**CoPtO2 (R-3m): finding the pressure that gives the wanted density**

I wanted the pressure at which CoPtO2 (R-3m) has a density of 11.879 g/cm³, to within 0.010 g/cm³. To find it, I ran PBEsol in SIESTA. I have 0, 1.5, 3 and 4.5 GPa to choose from when setting up runs, and nothing in between.

The first run, at 0 GPa, gives 11.747 g/cm³.

The result so far is too low. Since pressure raises the density, I moved to 1.5 GPa, which gives 11.812 g/cm³.

A straight line through the last two runs reaches the target at about 3.0 GPa. The nearest setting available is 3 GPa, which gives 11.878 g/cm³.

The target of 11.879 g/cm³ is met within the tolerance, and the search stops.